We seek the biaxial strain in the (0001) plane at which MgSc2C2 (P-6m2) has an in-plane stress of −1.192 GPa. A deviation of 0.200 GPa is accepted. The in-plane stress is calculated with MACE-MPA-0, using MACE 0.3.16. The choice of setting is limited. A run can be made at -1, -0.5, +0.5 and +1 % only.

The first setting is +1 %. It gives 2.160 GPa. So far the result is too high. It is known that more stretching needs more tensile stress. The search therefore moves to −0.5 %. The value there is −1.159 GPa. The target of −1.192 GPa is thus met. The search required two runs.